I looked for the biaxial strain in the (001) plane at which the mean nearest-neighbour distance of La2ZnAgSb4 (P-4m2) hits 2.997 Å (tolerance 0.002 Å), using PET-OMAD-S in UPET. Runs are only available at -3, -2, -1 and 0 %.

The first run, at -3 %, gives 2.963 Å.

The value is too low, and since stretching a crystal usually moves its atoms apart, the next run uses -1 %. It gives 2.997 Å. This is within the tolerance, and the search is done.